One at a time, candidates from 12 crystals that contain phosphorus are calculated with r2SCAN in the unnamed plane-wave code until one shows a minimum optical phonon frequency of 18 cm⁻¹, within 3 cm⁻¹.

The mean nearest-neighbour distance of every candidate is known from previous calculations and is collected in the following table.

```
candidate  structure  mean nearest-neighbour distance (Å)
ZnSnP2         I-42d                                 2.42
Cd2SiSnP4        I-4                                 2.37
ScPO4       I4_1/amd                                 1.64
AlIn3P4        P-43m                                 2.45
CuSiP2         I-42d                                 2.26
ZnSiP2         I-42d                                 2.28
Zn2GaPN4         I-4                                 1.79
B4AsP3           R3m                                 1.97
InP         P4_2/mnm                                 2.54
Ga2AsP            Cm                                 2.38
CuP2          P2_1/c                                 2.21
HfCu2P2        P-3m1                                 2.37
```

Earlier results for crystals that contain phosphorus show that those with a larger mean nearest-neighbour distance mostly have a lower minimum optical phonon frequency. This relation guides the choice among the candidates.

The search starts with ZnSiP2, which gives 109 cm⁻¹. This is too high, so a crystal with a larger mean nearest-neighbour distance comes next: InP, with a mean nearest-neighbour distance of 2.54 Å. It gives 20 cm⁻¹. With this result the search is complete after two runs, and this crystal is the one sought.